### Which biaxial strain in the (001) plane gives Li2NbSe2 (P-4m2) the density we want?

The task is to find the biaxial strain in the (001) plane at which Li2NbSe2 (P-4m2) has a density of 4.19 g/cm³, within 0.01 g/cm³. I use r2SCAN in VASP 6.6.1 for the calculations. You can choose among 0, +0.8, +1.6 and +2.4 %, since these are the settings at which runs can be done.

I start at 0 % and get 4.30 g/cm³. With the value too high, I look at what we know: stretching a crystal usually lowers its density. This points me to +0.8 %, and that run gives 4.26 g/cm³. The linear estimate from the last two runs is about +2.20 %. I use +2.4 %, the nearest available setting, which gives 4.19 g/cm³. The result lies within the tolerance, so I am done after three runs.